Finding the strain along [001] under uniaxial stress that gives C (diamond) a chosen minimum direct gap

Here the strain along [001] under uniaxial stress serves as the setting to be tuned. The goal is a minimum direct gap of 5.577 eV for C (diamond), within 0.030 eV, as calculated with PBE in VASP. The search is restricted to 0, +1.5, +3 and +4.5 %, since runs are possible at these settings alone.

The initial setting is +1.5 %. It gives 5.394 eV. Since the value is too low and one run gives no direction, the next run is at 0 %. It yields 5.574 eV. This result lies within the tolerance, so the search ends here.